Calculations with PBE+D3(BJ) in VASP serve to find the strain along [111] under uniaxial stress at which the uniaxial stress of KH (rock salt) equals 0.55 GPa within 0.05 GPa. No settings other than -2, -1, +1 and +2 % were accessible to the calculations.

The search starts at -1 %, which gives -0.24 GPa. The value so far is too low. Since more stretching needs more tensile stress, the next setting is +1 %, which gives 0.25 GPa. A linear estimate from the last two runs puts the target near +2.2 %. The closest setting available is +2 %, which gives 0.52 GPa. This is close enough to the target, and three runs suffice.